The question addressed by these optB88-vdW calculations in CP2K 2026.2 is at which share of Ge replaced by C the lattice parameter a of Si4Ge5Sn (Cm) equals 11.833 Å, within a tolerance of 0.100 Å. Runs can be performed at 0, 20, 60, 80 and 100 %, and at no settings in between.

A first calculation at 20 % returns 12.717 Å.

The first value lies above the target, but with only one point the direction is unclear. A second run at 80 % gives 11.244 Å.

A straight line through the last two runs reaches the target at about 56 %. The nearest available setting is 60 %, which gives 11.774 Å.

This is within the tolerance of the target, so the search ends here.

The runs discussed above are summarized below, listed in the sequence in which they were made.

```
share replaced (%)   a (Å)
20                  12.717
80                  11.244
60                  11.774
```